Search over pressure for a chosen mean nearest-neighbour distance of Na2O (antifluorite)

Calculations with PBEsol in Quantum ESPRESSO are used to find the pressure at which Na2O (antifluorite) has a mean nearest-neighbour distance of 2.267 Å, within 0.008 Å. The workflow accepts 0, 5, 10 and 15 GPa as settings and no others.

At 0 GPa, the first run yields 2.399 Å. The result is too high, and because pressure usually brings the atoms closer together, the search moves to 10 GPa. This run gives 2.283 Å. The last step went the right way but not far enough. The next run goes further, to 15 GPa, and gives 2.245 Å. Between 10 GPa and 15 GPa the result passes the target of 2.267 Å, but both values stay outside the tolerance and no further setting is available. The best result is 2.283 Å, at 10 GPa. A straight line through the two results reaches the target at about 12.1 GPa.

The following table records every run in the sequence in which it was carried out.

```
pressure (GPa)	mean nearest-neighbour distance (Å)
0	2.399
10	2.283
15	2.245
```